This search looks for the biaxial strain in the (0001) plane that brings the volume per atom of Y2C (R-3m) to 24.3 Å³ within 0.1 Å³. All runs use r2SCAN in the unnamed code. Runs are possible at 0, +1.5, +3 and +4.5 % only, so the answer has to be one of these settings.

Starting at +1.5 %, the calculation gives 23.7 Å³.

With the value too low, the choice of the next setting follows from the fact that stretching a crystal usually gives it more volume. It is +3 %, with a result of 24.3 Å³.

With this value inside the tolerance, the search stops after two runs.